We seek, among 13 crystals that contain carbon, one with a density of 6.99 g/cm³ (tolerance 0.30 g/cm³). Candidates are calculated one by one with PBEsol in GPAW. Known values of mean atomic mass for the candidates:

| candidate | structure | mean atomic mass (u) |
|---|---|---|
| SnPbC2 | P-4m2 | 87.5 |
| Si8Ge7C | F-43m | 46.6 |
| Ta5VC4 | P-3m1 | 100.4 |
| Ti2CS | P6_3/mmc | 35.0 |
| Si7C | Pmm2 | 26.1 |
| Y3TlC | Pm-3m | 96.6 |
| Ti4C3 | Cmmm | 32.5 |
| ZrVC2 | R-3m | 41.5 |
| Si4Ge5Sn3C4 | Cm | 55.0 |
| SrYIr4C4 | F222 | 99.3 |
| Si5Ge5PbC | Cm | 60.2 |
| HfSiC2 | P-4m2 | 57.6 |
| Si3Ge4Sn3C2 | Pmm2 | 62.9 |

For crystals that contain carbon, earlier results show the density is mostly higher where the mean atomic mass is higher. That points the way.

Candidate 1 is Si3Ge4Sn3C2, with a density of 5.25 g/cm³.

The value is too low. Moving to a higher mean atomic mass, Y3TlC (96.6 u) gives 7.01 g/cm³.

This crystal therefore meets the requirement, which ends the search.